Among 10 crystals of space group P3m1, we search for one with a minimum direct gap of 1.1 eV within 0.1 eV, calculating each candidate separately with r2SCAN in VASP 6.6.1.

For each candidate, the formation energy was already available from earlier calculations:

```
candidate	formation energy (eV/atom)
Mg2Zn4Se3S3	-1.087
Mg4SiGeO8	-2.801
AlGaAsP	-0.582
Ga2InAs3	-0.407
Al3BiSbAs	-0.242
Mg2Zn2SeS3	-1.274
Si3SnO8	-2.554
Sc2BN3	-1.152
Cd6TeSe3S2	-0.713
Mg3TeSe2	-1.308
```

Among crystals of space group P3m1, a higher formation energy has mostly come with a smaller minimum direct gap in earlier results. The search used this to decide which candidate to try. Starting with Al3BiSbAs, the calculated minimum direct gap is 0.3 eV. Since the value is too low, the next candidate is AlGaAsP, with a lower formation energy of -0.582 eV/atom. Its result is 1.7 eV. The last two results give a linear estimate of about -0.436 eV/atom for the formation energy. Among the candidates left, Ga2InAs3 is closest with -0.407 eV/atom, and its result is 0.3 eV. To reach the target of 1.1 eV, the search rule and the values obtained so far call for a formation energy in the range -0.582 eV/atom to -0.407 eV/atom. The untried candidates all lie outside this range, and for this reason no further runs were made. The best result remains that of AlGaAsP, 1.7 eV.